Among 13 crystals that contain lead, a volume per atom of 27.895 Å³ (tolerance 0.800 Å³) is sought. Each candidate is calculated in turn with SevenNet-l3i5 using SevenNet 0.13.0.

The table below lists the mean atomic mass already known for each candidate.

```
candidate           mean atomic mass (u)
CaZrNbPbO6 (F-43m)                    53
Pb2TeSe (R-3m)                       155
CaW2PbS6 (P4/mmm)                     81
SrFePb2S6 (I-42m)                     75
Ba2HfPbO6 (P4/mmm)                    76
TaRuPb2O6 (Fm-3m)                     79
NbAlPb2O6 (P4/mmm)                    63
TiSnPb2O6 (I4/m)                      68
Hf3PbSe8 (Cmmm)                      115
LaTaPb2O6 (Pmm2)                      83
SnPbTeSe (P4/mmm)                    133
SiSn2Pb (R3m)                        118
Ge9Pb (Imm2)                          86
```

In earlier results for crystals that contain lead, the volume per atom is mostly larger when the mean atomic mass is higher. This is used to choose the next candidate.

The search starts with CaZrNbPbO6, which gives 14.129 Å³. The value is below the target, so Hf3PbSe8 comes next. Its mean atomic mass, 115 u, is higher, and its result is 28.205 Å³. This crystal meets the criterion, so no further candidates are checked.